### Matching a set electron affinity among films with (11-20) faces that contain nitrogen

Target: an electron affinity of 2.867 eV, within 0.090 eV, among 14 films with (11-20) faces that contain nitrogen. Candidates are run one by one with PBEsol in VASP. The geometries come from an earlier relaxation with PBE.

Candidates and their band gap, known from earlier calculations:

| candidate | crystal structure | film | band gap (eV) |
|---|---|---|---|
| AlN(11-20) | wurtzite | 9.4 Å | 2.901 |
| Ga2PN(11-20) | P3m1 | 7.1 Å | 1.004 |
| AlBPN(11-20) | P3m1 | 7.9 Å | 1.665 |
| In2PN(11-20) | P3m1 | 9.7 Å | 0.310 |
| YAlN2(11-20) | R3m | 5.1 Å | 0.956 |
| YAl2InN4(11-20) | P3m1 | 8.5 Å | 1.296 |
| YScInN3(11-20) | P3m1 | 10.1 Å | 0.965 |
| BN(11-20) | wurtzite | 11.5 Å | 3.924 |
| InN(11-20) | wurtzite | 5.4 Å | 0.351 |
| Al2PN(11-20) | P3m1 | 8.7 Å | 1.052 |
| B2PN(11-20) | R3m | 5.8 Å | 1.128 |
| ZnGeN2(11-20) | R3m | 9.7 Å | 0.282 |
| ScInN2(11-20) | R-3m | 6.6 Å | 0.332 |
| YAl6In2N9(11-20) | – | 10 Å, Y at the surface | 1.436 |

Earlier results show a pattern for films with (11-20) faces that contain nitrogen. Those with a larger band gap mostly have a smaller electron affinity, which guides the next pick. The first candidate is B2PN(11-20). Its electron affinity comes out at 4.261 eV. Above the target. A larger band gap is tried with AlN(11-20) (2.901 eV), which gives 2.993 eV. Too high. Next comes BN(11-20), with a larger band gap of 3.924 eV, giving 2.823 eV. The match to 2.867 eV identifies this crystal as the one sought. Three runs were made in all.